Among 12 crystals that contain tellurium, we look for a density of 3.737 g/cm³, give or take 0.200 g/cm³. The candidates are calculated one after another using PET-OMAD-S+D3(BJ) in UPET.

We already have the mean atomic mass for all candidates, as listed below.

```
candidate,structure,mean atomic mass (u)
W2MoTeS5,Cm,83.5
Cd3Te2S,P3m1,104.1
Hg3Te2Se,P3m1,156.0
NaPTeSe,P3m1,65.1
KLaMgTeO6,F-43m,42.6
Zn5Te2Se2S,R3m,77.2
PbBi4Te7,P-3m1,161.4
Cd4Te3Se,Pmm2,113.9
Sb4Te3Se2S,Cm,106.0
Na3TeF,Pm-3m,43.1
ReTeS,F-43m,115.3
BiSbTeSe2,C2/m,123.3
```

Among crystals that contain tellurium, a higher mean atomic mass has mostly gone with a higher density in earlier results, which helps us decide what to try.

For BiSbTeSe2, the first candidate, we obtain 7.508 g/cm³. Too high. We move to Na3TeF, whose mean atomic mass is lower at 43.1 u, and get 3.745 g/cm³. With this result within the tolerance, we have found our crystal after two runs in total.